Screening of crystals that contain niobium for a target formation energy

The task is to identify which of 11 crystals that contain niobium has a formation energy of 0.559 eV/atom within 0.080 eV/atom. Candidates are calculated one after another with r2SCAN, using the unnamed code. The candidates are listed below together with their mean nearest-neighbour distance, taken from earlier calculations.

```
candidate           mean nearest-neighbour distance (Å)
NbAsO4 (Pnna)                                     1.822
TiNbMo2Si8 (Pm)                                   2.535
NbWSi4 (P4/mmm)                                   2.632
Ta2Nb3As5 (C2/m)                                  2.596
Nb2CS (P6_3/mmc)                                  2.312
Nb6BiSb (Pm-3)                                    2.712
Nb4Sn3 (I4/mmm)                                   2.928
NbW3 (Cu3Au type)                                 2.874
Nb4SiC3 (P6_3/mmc)                                2.271
TaNbSe5 (P2/m)                                    2.459
LaNbO4 (I4_1/a)                                   1.974
```

For crystals that contain niobium, a larger mean nearest-neighbour distance has been found in earlier results to go mostly with a higher formation energy, and the selection was guided accordingly.

Starting with TiNbMo2Si8, a value of −0.262 eV/atom is obtained. A crystal with a larger mean nearest-neighbour distance is required because the result lies below the target. NbW3, with a mean nearest-neighbour distance of 2.874 Å, is calculated next and gives 0.554 eV/atom. This crystal is thus the one sought, and no further candidates were calculated. In total, two runs were made.